**CsF (rock salt): biaxial strain in the (001) plane required for a target minimum direct gap**

The biaxial strain in the (001) plane is sought at which CsF (rock salt) has a minimum direct gap of 7.604 eV, within 0.007 eV, using calculations with HSE06@PBE in GPAW. The crystal structures had been relaxed beforehand with PBEsol. No settings other than 0, +1, +2 and +3 % were accessible to the calculations.

The search starts at 0 %, which gives 7.698 eV.

The first run, at the extreme end of the available settings, gives a value above the target, so only the settings on one side remain. The next is +2 %, which gives 7.606 eV. With this value inside the tolerance, no further runs are needed.